Question: at which share of Zn replaced by Mg does the band gap of ZnS (wurtzite) reach 2.756 eV, within 0.060 eV? Calculations with PBEsol in GPAW 26.7.0 answer it. Runs are available only at 0, 16.7, 50, 83.3 and 100 %.

At 83.3 %, the first run gives 3.089 eV. This is above the target. To find the direction, a second run is made at 50 %. It gives 2.714 eV. That is close enough to 2.756 eV. Search done after two runs.